The question here concerns Bi4BrCl3O4 (Amm2): what biaxial strain in the (001) plane brings its volume per atom to 19.518 Å³, give or take 0.030 Å³? Calculations with PBE+D3(BJ), carried out in VASP 6.6.1, provide the answer. The settings available for the runs are limited to -3, -1.5, 0, +1.5 and +3 %.

The first run, at 0 %, gives 19.239 Å³. The result up to this point is too low. It is known that stretching a crystal usually gives it more volume, so the setting has to be shifted accordingly, and with +1.5 % the calculation gives 19.377 Å³.

A linear estimate from the last two runs places the target at roughly +3.0 %, so the next run is at the nearest available setting, +3 %. It gives 19.521 Å³. That is within the tolerance around the target of 19.518 Å³, which brings the search to an end.